# Among crystals that contain hafnium, a crystal with the wanted volume per atom

The question for this entry: which of 12 crystals that contain hafnium has a volume per atom of 17.98 Å³, within 0.30 Å³? We calculate the volume per atom with PBE in CP2K, one candidate at a time.

We have the mean atomic mass for all candidates in hand. Here it is.

| candidate | mean atomic mass (u) |
|---|---|
| Sr3HfMoO7 (I4mm) | 54.1 |
| BaCaHf2O6 (Amm2) | 63.0 |
| HfSi2SnO8 (Immm) | 40.1 |
| HfWO5 (I4mm) | 63.2 |
| Hf4Si3Ge (P2/m) | 108.9 |
| HfTiPb2O6 (I4mm) | 73.7 |
| HfTi2WO8 (Pmmm) | 48.8 |
| ZrHfMo4N6 (P-3m1) | 61.5 |
| Zr2HfSn3N8 (C2/m) | 59.2 |
| SrHf2PbO6 (Pmm2) | 74.8 |
| Hf2CoCuSn2 (P3m1) | 119.5 |
| HfP (rock salt) | 104.7 |

Among crystals that contain hafnium, a higher mean atomic mass mostly goes with a larger volume per atom, according to earlier results. This tells us where to look first. Our first calculation is for SrHf2PbO6: 14.25 Å³. Since we fell short, we look for a higher mean atomic mass. HfP, at 104.7 u, gives 17.89 Å³. With 17.89 Å³, HfP meets the target of 17.98 Å³, so we stop here after two runs.